This search concerns WS2 (R3m). We want the pressure at which its maximum zone-centre phonon frequency without LO shift is 431.2 cm⁻¹, within 0.5 cm⁻¹. All runs use PET-OMAD-S+D3(BJ) in UPET 0.3.1. Only the settings 0, 0.5, 1 and 1.5 GPa can be used for the runs.

The first run is at 1.5 GPa. It gives 440.4 cm⁻¹. The first setting was at the edge of the range. Its result is too high. The remaining settings all lie on one side of it. Next comes 0.5 GPa, which gives 434.5 cm⁻¹. A straight line through the last two runs reaches the target at about −0.06 GPa. The nearest available setting is 0 GPa. It gives 431.4 cm⁻¹. This lies within the tolerance. The search took three runs.